At what thickness of a film with (010) faces does the ionisation energy of AlGa3As2P2 (Cm) reach 5.91 eV, to within 0.01 eV? We answer this with calculations using HSE06@PBE in GPAW 26.7.0. The crystal structures used here had been relaxed beforehand with PBEsol. The choice is restricted to 3.9, 5.9, 7.9 and 9.8 Å, since these are the only settings at which a run can be made.

At 5.9 Å, the starting point, the result is 5.67 eV.

The value is too low, but from one run we cannot tell the direction. So we try 9.8 Å, which gives 5.62 eV.

The last step went the wrong way, so we turn to 3.9 Å, on the other side. This gives 5.91 eV.

This meets the tolerance, and no further runs are needed.

To keep track of the procedure, the table below shows every run in turn, from the first to the last.

```
thickness (Å),ionisation energy (eV)
5.9,5.67
9.8,5.62
3.9,5.91
```